# Setting the transverse speed of sound of Pd (fcc) by share of Pd replaced by Au

For Pd (fcc), we look for the share of Pd replaced by Au that brings the transverse speed of sound to 1.27 km/s, to within 0.05 km/s, using PBEsol calculations in VASP. The available settings are limited to 0, 50, 75 and 100 %.

Run one is at 0 % and comes out at 2.06 km/s. Run one used an extreme setting, and its value was too high. That leaves settings on one side only, and 75 % comes next, giving 1.25 km/s. That falls within tolerance, which finishes the search in two runs. Interpolated between the runs, the precise target of 1.27 km/s corresponds to about 73.1 %.